# Finding the biaxial strain in the (001) plane that gives LaS (rock salt) a target strain normal to the plane

To find the biaxial strain in the (001) plane that brings the strain normal to the plane of LaS (rock salt) to −0.21 % (within 0.05 %), I ran a series of optB88-vdW calculations with CP2K 2026.2. The settings available are -2, -1, +1 and +2 %. No other values can be run.

At −2 % the result is 0.50 %. At this point the result is too high. The physics helps here: a crystal that is stretched in a plane usually gets thinner across it. So −1 % is the sensible next step, and it returns 0.24 %. The linear estimate through the last two runs is about +0.7 %. Running the nearest setting, +1 %, gives −0.23 %. That meets the target within the tolerance, and the search ends here.